The task is to find, among 11 crystals that contain gallium, a crystal with a band gap of 5.156 eV, within 0.200 eV. Candidates are calculated one at a time with HSE06@PBE in GPAW 26.7.0. Prior to these calculations, the structures were relaxed with PBEsol.

The table below gives the known mean atomic mass of each candidate.

| candidate | structure | mean atomic mass (u) |
|---|---|---|
| GaP | zinc blende | 50.3 |
| Al2GaInS6 | Cm | 43.1 |
| Al4GaInP6 | P3m1 | 39.9 |
| Al2GaB3N6 | P31m | 20.0 |
| Al4Ga4SbP7 | Pm | 45.3 |
| Al2GaSb3 | Cm | 81.5 |
| Sr2TaGaO6 | P4/mcc | 52.2 |
| AlGa7As5P3 | Pm | 61.4 |
| AlGa5Sb6 | R3 | 92.2 |
| AlGaIn2S5O | Cm | 50.3 |
| Al5GaSb6 | P31m | 77.9 |

Among crystals that contain gallium, those with a higher mean atomic mass have mostly had a smaller band gap in earlier results, and the search uses this as a guide.

The search starts with Al2GaSb3, which gives 1.268 eV. Too low. Moving to a lower mean atomic mass, the next candidate is Al2GaB3N6 (20.0 u), with a result of 5.348 eV. This matches the target within the tolerance, so this crystal is the one sought.